Among 12 crystals that contain boron, we look for a maximum zone-centre phonon frequency without LO shift of 530.7 cm⁻¹, within 20.0 cm⁻¹. Calculations with PET-MAD-S 1.6 in UPET handle one candidate at a time. The mean atomic mass of each candidate is known in advance, as the table shows:

| candidate | mean atomic mass (u) |
|---|---|
| AlB2PN2 (I-4m2) | 18 |
| LuRuB (P-62m) | 96 |
| InB2Sb3 (Imm2) | 84 |
| GaBSb2 (R3m) | 81 |
| GaB4Sb2N3 (R3m) | 40 |
| NaLiB2H8 (Amm2) | 5 |
| MgTiB4 (P6/mmm) | 19 |
| GaB2P3 (Imm2) | 31 |
| Nb2BP (P6_3/mmc) | 57 |
| In5BN6 (P31m) | 56 |
| GaB3P4 (P-43m) | 28 |
| GaBP2 (Ima2) | 36 |

Among crystals that contain boron, a higher mean atomic mass usually goes with a lower maximum zone-centre phonon frequency without LO shift. The search uses this as a guide.

We start with NaLiB2H8. The calculation gives 2514.7 cm⁻¹. The result is too high. The next pick is LuRuB, with a higher mean atomic mass of 96 u. It returns 472.5 cm⁻¹. By a linear estimate, the target sits at a mean atomic mass of about 93 u. The best match left is InB2Sb3, whose mean atomic mass is 84 u. The calculation gives 541.6 cm⁻¹. It lies within the tolerance, so this is the crystal that was sought. The search took three runs.